A search was made for the biaxial strain in the (001) plane at which the in-plane stress of SrLa2P2Cl2 (Cc) equals 0.451 GPa to within 0.050 GPa, using PET-MAD-S 1.6 as implemented in UPET. Only the settings -1, -0.5, +0.5 and +1 % can be examined, as the runs are restricted to these values.

The first calculation, at -0.5 %, gives -0.277 GPa. It is known that more stretching needs more tensile stress. As the result so far was too low, the search continued with +0.5 %, yielding 0.200 GPa. According to a linear estimate from the last two runs, the target lies near +1.03 %. At +1 %, the nearest setting available, the calculation yields 0.454 GPa. This is close enough to the target of 0.451 GPa, and the search ended after three runs.

The complete series of runs, in the order in which it was carried out, is given in the following table.

| strain (%) | in-plane stress (GPa) |
|---|---|
| -0.5 | -0.277 |
| 0.5 | 0.200 |
| 1 | 0.454 |